Among 14 films that contain arsenic, we look for one with an electron affinity of 4.172 eV, within 0.050 eV. The electron affinity is calculated with PBEsol using VASP, for one candidate after another.

We begin with what is already known. Earlier calculations provide the band gap for every candidate, and these values are collected here.

```
candidate           crystal structure    film  band gap (eV)
Ga3AsP2(100)                     Imm2   7.8 Å            1.0
BaZn2As2(101)                  I4/mmm  11.7 Å            0.3
In3As2N(100)                     Imm2   8.0 Å            0.8
Al5AsP4(100)                      I-4   4.4 Å            0.2
Ga3As2P(100)                   Pmn2_1   5.9 Å            0.2
Al5As4P(010)                       Cm   4.0 Å            1.9
AlInSbAs(11-20)                  P3m1   8.6 Å            1.2
Al3As2P(11-20)                   P3m1   7.9 Å            1.1
Al2AsP(010)                    Pmc2_1  20.4 Å            1.3
AlAs(110)                 zinc blende  12.0 Å            0.9
Ga2In3As5(11-20)                  R3m   6.3 Å            0.3
Al5Sb4As(11-20)                   R3m   4.3 Å            1.4
AlGa3InAs5(010)                  Imm2   4.1 Å            1.3
Al3Ga2SbAs4(11-20)                R3m   4.1 Å            1.6
```

Earlier results for films that contain arsenic show that those with a larger band gap mostly have a smaller electron affinity, and this guides the choice of candidates. For the first candidate, AlAs(110), the electron affinity is 4.452 eV. This is above the target. A larger band gap should help. Al2AsP(010) has a band gap of 1.3 eV, and its result is 4.071 eV. Joining the last two results with a straight line points to a band gap near 1.2 eV. The closest remaining candidate is AlInSbAs(11-20), at 1.2 eV, which yields 3.917 eV. Here the result for AlInSbAs(11-20) went the wrong way, against what the rule of thumb suggests. The band gap is therefore not all that counts. We continue with the search. As the value falls short of the target, a crystal with a smaller band gap is chosen next. This is Ga3AsP2(100), at 1.0 eV, and the result is 4.169 eV. That is close enough to 4.172 eV, and the search ends with this crystal.